At which strain along [110] under uniaxial stress does the density of NbAlPb2O6 (Fm-3m) reach 8.776 g/cm³, within 0.007 g/cm³? I answered this with HSE06 calculations in VASP 6.6.1. Runs are possible at -1.2, 0, +1.2 and +2.4 % and at no other settings.

First run: 0 %, result 8.732 g/cm³.

The result so far is too low. Since stretching a crystal usually lowers its density, I moved to -1.2 %, which gives 8.779 g/cm³.

This meets the target of 8.776 g/cm³ within the tolerance, and I stopped after two runs.